**Selecting from crystals of two elements a crystal of given mean nearest-neighbour distance**

To identify, among 13 crystals of two elements, a crystal with a mean nearest-neighbour distance of 2.4358 Å to within 0.0300 Å, PBE+D3(BJ) calculations in Quantum ESPRESSO 7.5 are carried out for one candidate after another. The candidates, together with their mean atomic mass, already known, are set out below.

| candidate | mean atomic mass (u) |
|---|---|
| Al2O3 (R3m) | 20.39 |
| CdS (NiAs type) | 72.23 |
| MgTe (zinc blende) | 75.95 |
| Bi4Se3 (R-3m) | 153.26 |
| InTe (P6_3/mmc) | 121.21 |
| ZnSe2 (CdI2 type) | 74.44 |
| MgTe (NiAs type) | 75.95 |
| CuCl2 (R-3m) | 44.82 |
| SbI3 (P-31m) | 125.62 |
| CdS (rock salt) | 72.23 |
| BaTl2 (P6_3/mmc) | 182.03 |
| Cs3Bi (Fm-3m) | 151.93 |
| SnCl4 (I4/mmm) | 52.10 |

Earlier results for crystals of two elements show that those with a higher mean atomic mass mostly have a larger mean nearest-neighbour distance, and this guides the choice of candidate.

Starting with Al2O3, one obtains a mean nearest-neighbour distance of 1.8735 Å.

The next candidate, ZnSe2, has a higher mean atomic mass, namely 74.44 u, since the last result was too low. Its value is 2.5771 Å.

Being too high, the result points towards a lower mean atomic mass. The choice falls on CdS (NiAs type) (72.23 u), which gives 2.7298 Å.

The result for CdS (NiAs type) has moved away from the target, contrary to the rule of thumb, so the mean atomic mass is evidently not all that matters. The search continues nonetheless. To lower the result, a candidate with a lower mean atomic mass is needed, and CuCl2 (44.82 u) is calculated next, giving 2.4197 Å.

This is the crystal that was looked for, and no further candidates need be examined.